For SiGe3O8 (R-3), I searched for the biaxial strain in the (10-10) plane that gives a density of 6.44 g/cm³ within 0.02 g/cm³, using calculations with r2SCAN in GPAW. My calculations are limited to the settings -3, -2, -1 and 0 %.

I began with a run at 0 %, which gave 6.23 g/cm³. Because stretching a crystal usually lowers its density, and my value was too low, I tried −1 % next and obtained 6.32 g/cm³. A straight line through the last two runs reaches the target at about −2.3 %. The nearest setting I could use was −2 %, and it gave 6.41 g/cm³. Since the change was in the right direction but too small, I continued to −3 % and got 6.50 g/cm³. So the search ended here. The settings −3 % and −2 % are next to each other, and their results bracket 6.44 g/cm³ without either being close enough. I report −2 % as the closest, with 6.41 g/cm³. Drawing a straight line between the two results, I estimate that the target would be reached at about −2.3 %.